The question for CsH (rock salt) is which share of Cs replaced by Rb gives a volume per atom of 32.176 Å³ within 0.300 Å³. Runs with r2SCAN in GPAW settle it. Only the settings 0, 25, 50, 75 and 100 % can be computed, and the search is restricted to them.

At 75 %, the first result is 28.326 Å³. Too low, but a single run does not tell us the direction. At 50 % the result is 29.765 Å³.

A straight line through the last two runs reaches the target at about 8 %. The nearest available setting is 0 %, which gives 32.242 Å³. With this, the target is met and the search is complete.